**Biaxial strain in the (001) plane as a means of setting the volume per atom of Ga3Fe (P4_2/mnm)**

This entry records the search for the biaxial strain in the (001) plane at which the volume per atom of Ga3Fe (P4_2/mnm) reaches 15.648 Å³, within 0.040 Å³. Each run is a PET-MAD-S 1.6+D3(BJ) calculation performed in UPET. Calculations are available only at the following settings: -1.5, 0, +1.5 and +3 %.

A first calculation at 0 % returns 15.311 Å³. So far the result is too low. It is known that stretching a crystal usually gives it more volume. The search therefore moves to +3 %, which yields 15.737 Å³. Between 0 % and +3 % the value passes through the target, so a run at +1.5 % is made in that interval. It returns 15.523 Å³. The search ends without a setting that satisfies the tolerance. The results for +1.5 % and +3 %, which are adjacent among the available settings, bracket the target of 15.648 Å³, yet both fall outside the tolerance. The nearest result is 15.737 Å³, at +3 %. A straight line between the two points meets the target at approximately +2.4 %.